# Tuning the share of Ni replaced by Pt to reach a chosen mean nearest-neighbour distance in Co4Ni3Cu5 (Pmm2)

Here is the question. At which share of Ni replaced by Pt does the mean nearest-neighbour distance of Co4Ni3Cu5 (Pmm2) reach 2.54 Å, within 0.01 Å? We answer it with PBE calculations in VASP 6.6.1. There are runs at 0, 33.3, 66.7 and 100 %. Those are the only settings we can use.

At 0 %, the first run gives 2.48 Å.

At the extreme setting used first, the computed value is too low. The remaining settings lie on a single side, and 33.3 % is taken next. It gives 2.50 Å.

From a straight line through the last two runs, the target sits at roughly 100 %. Running at 100 %, the closest option, gives 2.54 Å.

That is close enough to the target. The search took three runs.